The goal is a uniaxial stress of 3.556 GPa, within 0.700 GPa, for Al3CoIr2 (C2/m), and the setting we vary is the strain along [010] under uniaxial stress. All runs use PBEsol in VASP. Because runs can only be done at -2.4, -1.2, +1.2 and +2.4 %, the question has to be settled at one of these settings.

The search begins at −1.2 %, where the value is −3.037 GPa. Our current value is too low. Physics points the way here: more stretching needs more tensile stress. Following that, we moved to +2.4 % and obtained 6.799 GPa. From a straight line through the previous two points, the target should lie at roughly +1.2 %. Running at the nearest setting, +1.2 %, gives 3.417 GPa. With that, the result sits within the tolerance of the target, and the search closes after three runs.